Which of the crystals of four elements has the wanted formation energy

Of 9 crystals of four elements, one is sought whose formation energy is -0.26 eV/atom, within 0.06 eV/atom. Runs use SevenNet-l3i5 in SevenNet, one candidate after another. The table lists the mean nearest-neighbour distance for each candidate, taken from earlier calculations.

| candidate | structure | mean nearest-neighbour distance (Å) |
|---|---|---|
| TiTaMoSi6 | P2 | 2.54 |
| Nb3Al2W3C4 | P3m1 | 2.25 |
| MgZnSn2O6 | R3 | 2.06 |
| TaMoSi2Ge2 | C2/m | 2.69 |
| SnPbTeSe | P4/mmm | 3.14 |
| Ti2Ni3PtSi2 | Pm | 2.44 |
| AlGaCdTe4 | I-4 | 2.69 |
| ZrHf2NbO8 | Amm2 | 2.06 |
| Al3NiPtRh | P4mm | 2.56 |

Among crystals of four elements, a larger mean nearest-neighbour distance has mostly gone with a higher formation energy in earlier results. The search uses this as a guide, within crystals of four elements.

Starting with Ti2Ni3PtSi2, the result is -0.72 eV/atom. Below the target, so the search moves to a larger mean nearest-neighbour distance. Al3NiPtRh, with 2.56 Å, gives -0.92 eV/atom. The result for Al3NiPtRh moved away from the target, against the rule of thumb. So mean nearest-neighbour distance is not all that counts. The search continues. Since the value is too low, TaMoSi2Ge2 is chosen for its larger mean nearest-neighbour distance of 2.69 Å. Its result is -0.28 eV/atom. Having found the crystal that meets the target, the search stops after three runs.